The question is which of 16 crystals of the NiAs type has a Fermi velocity of 7.68 ×10⁵ m/s, within 0.20 ×10⁵ m/s. The Fermi velocity is calculated with AM05 in VASP 6.6.1, one candidate at a time. The mean atomic mass of each candidate is already known and is listed in the following table.

```
candidate,mean atomic mass (u)
TiGe,60.2
ZrN,52.6
MoN,55.0
NiS,45.4
ScTe,86.3
HfN,96.2
ZnTe,96.5
RhBi,155.9
PtSn,156.9
TiSn,83.3
PtSb,158.4
TaN,97.5
MnBi,132.0
PtBi,202.0
PtAs,135.0
MnTe,91.3
```

The choice was guided by earlier results for crystals of the NiAs type, in which a higher mean atomic mass usually accompanied a higher Fermi velocity.

The initial candidate, PtBi, has a calculated Fermi velocity of 8.96 ×10⁵ m/s.

This is too high, so a crystal with a lower mean atomic mass is taken next: PtSb, with a mean atomic mass of 158.4 u. It gives 7.69 ×10⁵ m/s.

Its result meets the target of 7.68 ×10⁵ m/s within the tolerance, which identifies it as the crystal sought.